The aim is to find the biaxial strain in the (111) plane at which LiH (rock salt) attains an electronic permittivity of 5.023 (tolerance 0.007). Calculations with LDA in Quantum ESPRESSO are used to answer this. Prior to these calculations, all structures were relaxed using PBEsol. Results can be obtained at -3, -2, -1 and 0 %. Intermediate or additional settings are not available.

Starting at 0 %, the value obtained is 4.871. An extreme setting was used for the first run, and the resulting value fell short of the target. The remaining settings all lie on one side of it. Of these, -2 % came next and gave 4.967. A straight line through the last two runs reaches the target at about -3.2 %. The nearest available setting, -3 %, gives 5.020. This lies within the tolerance, and the search ends here.